The longitudinal speed of sound of LiCl (rock salt) depends on the share of Li replaced by Na. Which share of Li replaced by Na gives 5.184 km/s, within 0.040 km/s? PET-OMat-S calculations in UPET 0.3.1 are used to find out. Runs are available only at 0, 25, 50, 75 and 100 %.

The first run is at 0 %. It gives 5.359 km/s. Since the first value was too high and came from an end setting, the search can only move one way. It moves to 50 %, which gives 4.921 km/s. A straight line through the last two runs reaches the target at about 20 %. The nearest setting available is 25 %. It gives 5.162 km/s. That is close enough to 5.184 km/s. Search done after three runs.

All runs are listed below in the order in which they were made.

| share replaced (%) | longitudinal speed of sound (km/s) |
|---|---|
| 0 | 5.359 |
| 50 | 4.921 |
| 25 | 5.162 |